## Finding the right biaxial strain in the (0001) plane for a chosen elastic constant C11 in SiC (wurtzite)

At which biaxial strain in the (0001) plane does the elastic constant C11 of SiC (wurtzite) reach 462.27 GPa, give or take 5.00 GPa? Calculations with PBEsol in Quantum ESPRESSO can answer that. Only 0, +1, +2 and +3 % are available as settings for the runs.

A first calculation at 0 % yields 504.26 GPa. The opening run sat at one end of the range of settings, and its value was too high. With only one direction left to explore, we move to +2 %, which produces 449.53 GPa. With the target caught between 0 % and +2 %, +1 % is the natural next step. It gives 476.73 GPa. No setting hits the target. The target of 462.27 GPa lies between the results for +1 % and +2 %, two neighbouring settings, yet neither comes within the tolerance. The closest is +2 %, at 449.53 GPa. A straight line between the two results would reach the target at about +1.5 %.